The question is at which share of In replaced by Ga the mean nearest-neighbour distance of InP (zinc blende) reaches 2.379 Å, within 0.010 Å. We answer it with PBE calculations in Quantum ESPRESSO 7.5. The available runs are at 0, 25, 50, 75 and 100 % only.

At 25 % the result is 2.478 Å. Too high, and with a single point the direction is unclear. A second run at 50 % gives 2.450 Å. Right direction, too short a step. At 100 %, further on, we get 2.385 Å. That lands within the tolerance around the target 2.379 Å, and we stop.